**Finding a target band gap among crystals of two elements**

Goal: a band gap of 2.280 eV, to within 0.100 eV. The candidates are 12 crystals of two elements. HSE06+D3(BJ) calculations in the unnamed plane-wave code are run for one at a time. The structures were relaxed beforehand with PBE+D3(BJ), a different method.

Known beforehand is the mean atomic mass of each candidate:

```
candidate          mean atomic mass (u)
ScCl3 (R-3)                        37.8
As2Se3 (C2/m)                      77.4
ZnSe (P4/nmm)                      72.2
ZnO (P6_3/mmc)                     40.7
TaO2 (P6_3/mmc)                    71.0
As2S3 (C2/m)                       49.2
ZnO (wurtzite)                     40.7
ZnO (P4_2/mnm)                     40.7
WO2 (P6_3/mmc)                     71.9
NbO2 (P6_3/mmc)                    41.6
ZnO (zinc blende)                  40.7
SnO (Pmn2_1)                       67.4
```

Earlier results for crystals of two elements show a trend. Those with a higher mean atomic mass mostly have a smaller band gap. This guides the choice. We start with As2Se3. The result is 0.916 eV. The value is below the target. Next is SnO, with a lower mean atomic mass of 67.4 u. It gives 2.004 eV. Below target, so the search turns to a lower mean atomic mass. As2S3 has 49.2 u and gives 1.373 eV. As2S3 did not follow the trend. Its result lies further from the target. Clearly mean atomic mass is only part of the picture. The search goes on. As the result was below the target, the next candidate needed a lower mean atomic mass. ScCl3, with 37.8 u, gave 5.198 eV. Above target, so the search turns to a higher mean atomic mass. NbO2 has 41.6 u and gives 0.000 eV. That is too low. So a crystal with a lower mean atomic mass comes next: ZnO (P6_3/mmc), whose mean atomic mass is 40.7 u. It gives 2.327 eV. This is within the tolerance. It is the crystal we were looking for.